**Which strain along [010] under uniaxial stress gives Co2RhIr (Cm) the maximum atomic spin moment we want**

Goal: find the strain along [010] under uniaxial stress at which the maximum atomic spin moment of Co2RhIr (Cm) is 1.38 μB, give or take 0.01 μB. The calculations are done with TPSS in VASP 6.6.1. Before these calculations, all structures were relaxed with PBEsol. Runs can only be done at the following settings: -2, -1, 0, +1 and +2 %.

At -1 %, the first calculation gives 1.33 μB.

The value is too low, but one run does not show the direction. We try +1 % next and get 1.38 μB. That lands within the tolerance, so we are done after two runs.